Using VASP 6.6.1 with PBEsol, we look for the pressure at which the density of NiRuSi4 (R-3m) comes to 5.490 g/cm³, to within 0.010 g/cm³. Runs are possible only at 0, 2.5, 5 and 7.5 GPa.

With 0 GPa as the starting point, the value is 5.416 g/cm³.

So far the result is too low. Because pressure raises the density, the search turns to 2.5 GPa. The run there gives 5.496 g/cm³. The target of 5.490 g/cm³ is met within the tolerance, and the search is complete after two runs.